At which strain along [0001] under uniaxial stress does the density of SiC (P6_3mc) come to 3.399 g/cm³, within 0.006 g/cm³? Calculations with LDA in the unnamed code are used to answer this. Runs can be performed at -4.5, -3, -1.5 and 0 %, and at no other setting.

Run 1 is made at 0 % and gives 3.283 g/cm³. It is known that stretching a crystal usually lowers its density. As the value was too low, the search moved to -3 %, and the result was 3.362 g/cm³.

The linear estimate from the last two runs is about -4.4 %. The run is made at -4.5 %, the nearest available setting, and gives 3.402 g/cm³. The result agrees with the target of 3.399 g/cm³ within the tolerance, so no further runs were made.

For reference, the runs are tabulated below in the order in which they were made.

| strain (%) | density (g/cm³) |
|---|---|
| 0 | 3.283 |
| -3 | 3.362 |
| -4.5 | 3.402 |